Which biaxial strain in its plane gives HfPtSe3S (single layer) the wanted film height

The aim is to find the biaxial strain in its plane at which the film height of HfPtSe3S (single layer) comes to 3.135 Å, within 0.006 Å, using PBE calculations in CP2K. The accessible settings are limited to 0, +1, +2 and +3 %, and no intermediate values can be run.

Starting at 0 %, the result is 3.263 Å.

With the first run at the end of the available range and its result too high, all remaining candidates lie on one side. +1 % is tried next and gives 3.224 Å.

From a linear estimate through the last two runs, the target lies near +3.3 %. The run at +3 %, the closest available, gives 3.139 Å.

This meets the target of 3.135 Å within the tolerance, and no further runs are needed after three runs.

In order of execution, the runs discussed so far are summarized below.

```
strain (%)  height (Å)
0                3.263
1                3.224
3                3.139
```